This part asks at which strain along [1-100] under uniaxial stress the volume per atom of Ag (P6_3/mmc) comes to 16.625 Å³, with a tolerance of 0.006 Å³. To answer this, calculations were run with PBEsol in GPAW 26.7.0. It should be kept in mind that runs are possible only at -0.75, 0, +0.75 and +1.5 %.

The value at 0 %, the first setting tried, is 16.665 Å³. At this stage the value is too high. Since stretching a crystal usually gives it more volume, the search moved to -0.75 %, and the calculation there gave 16.627 Å³. This meets the target of 16.625 Å³ within the tolerance, and the search ends.